Candidates: 12 crystals of three elements. Wanted: a band gap of 3.73 eV, tolerance 0.20 eV. The band gap is computed candidate by candidate with PBEsol in VASP 6.6.1.

The volume per atom of each candidate is known from earlier calculations. The table below lists them.

| candidate | volume per atom (Å³) |
|---|---|
| CuAgI2 (I-42d) | 29.6 |
| ScAl2As3 (P3m1) | 24.5 |
| Zr5Au7Sn4 (P1) | 19.7 |
| Ga2SbN (P3m1) | 18.5 |
| Al7GaN8 (P3m1) | 10.6 |
| AlIn7N8 (P3m1) | 14.8 |
| H8C2O (P1) | 8.9 |
| InSbSe4 (C2) | 27.2 |
| GaAlN2 (P-4m2) | 10.9 |
| CsPbBr3 (I4/mcm) | 39.2 |
| ScAl3N4 (Cm) | 11.3 |
| Ga3InN (Pm-3m) | 16.7 |

Earlier results for crystals of three elements show a trend. Those with a larger volume per atom mostly have a smaller band gap. This guides the choice of the next candidate.

First: H8C2O. Result: 4.92 eV. The value is too high, so the search moves to a larger volume per atom. Ga3InN has 16.7 Å³, and its result is 0.00 eV. Linear estimate from the last two results: volume per atom of about 10.8 Å³. Nearest remaining candidate: GaAlN2, 10.9 Å³. Result: 2.79 eV. Linear estimate: volume per atom about 8.9 Å³. Closest left: Al7GaN8, at 10.6 Å³. Value: 3.78 eV. This is the crystal the search was for. The search ends.